**Search across crystals of space group P4/mmm for a given elastic constant C11**

Which of the 11 crystals of space group P4/mmm has an elastic constant C11 of 410 GPa, to within 9 GPa? The elastic constant C11 is calculated for one candidate at a time with SevenNet-0 in SevenNet 0.13.0. Values of mean nearest-neighbour distance from earlier calculations are available for all candidates:

```json
[
  {"candidate": "LuScAl2O6", "mean nearest-neighbour distance (Å)": 1.98},
  {"candidate": "MgZnS2", "mean nearest-neighbour distance (Å)": 2.58},
  {"candidate": "NaLaHf2O6", "mean nearest-neighbour distance (Å)": 2.21},
  {"candidate": "BaNb2PbO6", "mean nearest-neighbour distance (Å)": 2.23},
  {"candidate": "ScTaCo2", "mean nearest-neighbour distance (Å)": 2.63},
  {"candidate": "MgZnTe2", "mean nearest-neighbour distance (Å)": 2.94},
  {"candidate": "Ta3Nb", "mean nearest-neighbour distance (Å)": 2.88},
  {"candidate": "K6IBrO2", "mean nearest-neighbour distance (Å)": 2.88},
  {"candidate": "MgZnSe2", "mean nearest-neighbour distance (Å)": 2.73},
  {"candidate": "AlFeNi6", "mean nearest-neighbour distance (Å)": 2.49},
  {"candidate": "Zn2PdPt", "mean nearest-neighbour distance (Å)": 2.66}
]
```

The choice of candidate is guided by earlier results for crystals of space group P4/mmm: in these, the mean nearest-neighbour distance and elastic constant C11 mostly move in opposite directions, so a larger mean nearest-neighbour distance points to a lower elastic constant C11.

For the first candidate, AlFeNi6, the result is 283 GPa. As the value falls short of the target, a crystal with a smaller mean nearest-neighbour distance is chosen next. This is NaLaHf2O6, at 2.21 Å, and the result is 310 GPa. Too low. The next choice is LuScAl2O6, whose mean nearest-neighbour distance of 1.98 Å is smaller, and it yields 408 GPa. The value is close enough to 410 GPa, so this is the crystal required.